Among 10 crystals of the WC type, one with a basal-plane thermal expansion coefficient at 300 K of 12 ×10⁻⁶/K, within 1 ×10⁻⁶/K, is sought. Each candidate gets its own PET-OMAD-S calculation in UPET 0.3.1.

From earlier calculations, bulk modulus for each candidate is as follows.

```
candidate	bulk modulus (GPa)
NbN	295.4
LiPd	91.9
CdPt	155.5
MgPt	120.1
TaN	315.0
TiS	142.4
MoP	218.0
WC	369.0
NbC	260.6
MoC	323.6
```

For crystals of the WC type, earlier calculations found a smaller basal-plane thermal expansion coefficient at 300 K mostly where the bulk modulus is higher. The next candidate is picked on that basis.

Starting with MoP: 9 ×10⁻⁶/K.

That is below the target, so the next candidate should have a lower bulk modulus: TiS, whose bulk modulus is 142.4 GPa. It gives 9 ×10⁻⁶/K.

To raise the result, the next crystal has a lower bulk modulus: LiPd, at 91.9 GPa. Its calculation gives 16 ×10⁻⁶/K.

The last two results give a linear estimate of about 120.8 GPa for the bulk modulus. Among the remaining crystals MgPt is closest, at 120.1 GPa. It gives 12 ×10⁻⁶/K.

Found after four runs: this crystal is within the tolerance of the target value.